Among 11 crystals of space group Cm, I looked for one with an effective electron mass of 0.18 mₑ to within 0.02 mₑ. The calculations were done with r2SCAN in VASP, one candidate at a time.

For reference, these are the band gaps of the candidates, known from earlier calculations:

<table>
<tr><th>candidate</th><th>band gap (eV)</th></tr>
<tr><td>ZnCd3Te2Se2</td><td>1.0</td></tr>
<tr><td>Si4SnC5</td><td>1.3</td></tr>
<tr><td>Y3ScZrHfO10</td><td>4.9</td></tr>
<tr><td>AlGa4Sb2As3</td><td>0.7</td></tr>
<tr><td>ScAlGa4N6</td><td>2.8</td></tr>
<tr><td>MgZn7O8</td><td>1.5</td></tr>
<tr><td>Zn4SeS3</td><td>2.4</td></tr>
<tr><td>ScInC3N6</td><td>1.8</td></tr>
<tr><td>Mg5Zn3Se4S4</td><td>2.5</td></tr>
<tr><td>MgZnAl4O8</td><td>4.1</td></tr>
<tr><td>Zn4Cd2Te2SeS3</td><td>0.8</td></tr>
</table>

What helps here is that, for crystals of space group Cm, earlier results show a larger band gap mostly going with a larger effective electron mass. I picked candidates on that basis. The first candidate was Mg5Zn3Se4S4, with an effective electron mass of 0.22 mₑ. That is too high, so the next candidate has a smaller band gap: Zn4SeS3, with 2.4 eV. It gave 0.18 mₑ. Since that is close enough to 0.18 mₑ, this crystal is the one the search was meant to find, and the search ends after two runs.